I want to know at which biaxial strain in the (0001) plane the density of BiFeO3 (R3c) comes to 8.54 g/cm³, within 0.02 g/cm³. To find out, I run SCAN+rVV10 calculations in VASP 6.6.1. I can only run the calculation at the following settings: -3, -2, -1 and 0 %.

I begin at -1 %, which gives 8.60 g/cm³.

My result is too high at this point. Since stretching a crystal usually lowers its density, the next setting should be 0 %. It gives 8.50 g/cm³. The search ends without a match. -1 % and 0 % are neighbouring settings whose results bracket 8.54 g/cm³, yet both miss the tolerance. I report 0 % as the closest, at 8.50 g/cm³, and a linear interpolation puts the target near -0.4 %.